## A worked search: the minimum direct gap of crystals that contain scandium

Which of 12 crystals that contain scandium had a minimum direct gap of 3.4 eV, within 0.1 eV? To find out, we calculated the minimum direct gap of one candidate at a time, using AM05 in SIESTA.

Earlier calculations had given us the mean nearest-neighbour distance for each candidate. The table below lists them.

| candidate | structure | mean nearest-neighbour distance (Å) |
|---|---|---|
| CuScO2 | R-3m | 1.9003 |
| La2ScAlO6 | P-6m2 | 2.0500 |
| ScTaO4 | C2/m | 1.9339 |
| ScInN2 | C2/m | 2.2601 |
| ScCuS2 | I-42d | 2.3443 |
| Y2ScAlO6 | P-6m2 | 2.0150 |
| ScAlN2 | P4/mmm | 2.1492 |
| YSc2InN4 | I4/mmm | 2.3062 |
| Sc2AlInN4 | Cm | 2.1587 |
| Sc2Si2O7 | C2/m | 1.7197 |
| Sc2AlN3 | P-3m1 | 2.1566 |
| CuScO2 | P6_3/mmc | 1.8996 |

Among crystals that contain scandium, a larger mean nearest-neighbour distance had mostly gone together with a smaller minimum direct gap in earlier results. This pattern helped us decide which candidate to try.

The search started with ScCuS2. The calculation gave 1.5 eV. The last value was too low, so we looked for a smaller mean nearest-neighbour distance. With 2.0500 Å, La2ScAlO6 fit, and it gave 3.4 eV. Since this matched the target of 3.4 eV closely enough, we had found the crystal we wanted.